### Screening crystals that contain phosphorus for a target formation energy

We search 13 crystals that contain phosphorus for a crystal whose formation energy is -2.02 eV/atom to within 0.08 eV/atom. Each candidate is calculated separately with PBEsol, using VASP.

The table gives the known mean atomic mass of every candidate.

| candidate | mean atomic mass (u) |
|---|---|
| InSb2P3 (P-6m2) | 75.21 |
| NaLiP2Se4 (Cm) | 50.97 |
| Sc2InAs2P (P-6m2) | 64.26 |
| Al2Ga3Bi2P3 (R3m) | 77.40 |
| MgAgP (P4/nmm) | 54.38 |
| Ga3Sb3As4P2 (Cm) | 78.01 |
| LiFePO4 (Pnma) | 22.54 |
| Zn2PI (P-6m2) | 72.16 |
| LiZnPTe3Se (P1) | 80.72 |
| Cd4Si3GeAs4P4 (P1) | 64.38 |
| TaPO5 (C2/c) | 41.70 |
| CdRuP2 (R3m) | 68.86 |
| Sc2AlGa3PN5 (P3) | 35.59 |

Earlier results for crystals that contain phosphorus show that those with a higher mean atomic mass mostly have a higher formation energy, and we use this to guide the choice.

Ga3Sb3As4P2 is the first candidate. Its result is -0.06 eV/atom.

The result lies above the target, so we pick Sc2AlGa3PN5, whose mean atomic mass of 35.59 u is lower. Its result is -1.04 eV/atom.

The value is too high. LiFePO4, whose mean atomic mass is lower at 22.54 u, comes next and gives -2.00 eV/atom.

That is within the tolerance, so the search ends with this crystal.